**Biaxial strain in the (001) plane that gives WMo2 (Fmmm) the wanted volume per atom**

The goal is a volume per atom of 15.50 Å³ for WMo2 (Fmmm), within 0.03 Å³. The setting varied is the biaxial strain in the (001) plane. Calculations use EAM in LAMMPS. The available settings are limited to -1.5, -0.75, 0, +0.75 and +1.5 %.

The search starts at 0 %. The result is 15.76 Å³. The value so far is too high. Since stretching a crystal usually gives it more volume, the next setting is taken from the side this points to. That setting is -1.5 %. It gives 15.49 Å³. The target of 15.50 Å³ is met at -1.5 %, with 15.49 Å³. The exact target of 15.50 Å³ corresponds to about -1.444 %, interpolated from the runs.